For KI (rock salt), the effective hole mass depends on the pressure. This search finds the pressure that gives an effective hole mass of 0.811 mₑ, within 0.010 mₑ. The calculations are done with r2SCAN+D3(BJ) in GPAW. The available settings are limited to 0, 1.5, 3 and 4.5 GPa.

Run one uses 4.5 GPa. It yields 0.791 mₑ.
The first run used the setting at one end of the range, and its value is too low. Only settings on one side of it remain. The next run uses 1.5 GPa. It gives 0.928 mₑ.
Since the target lies between the values at 1.5 GPa and 4.5 GPa, the search narrows to that range. The next setting is 3 GPa. It gives 0.848 mₑ.
Between 3 GPa and 4.5 GPa there is no further setting to try. The target of 0.811 mₑ falls between their two results, but both miss the tolerance. The best available setting is 4.5 GPa, which gives 0.791 mₑ. A linear estimate puts the target at roughly 4.0 GPa.

The following table summarizes every run. Rows follow the order in which the runs were made.

| pressure (GPa) | hole mass (mₑ) |
|---|---|
| 4.5 | 0.791 |
| 1.5 | 0.928 |
| 3 | 0.848 |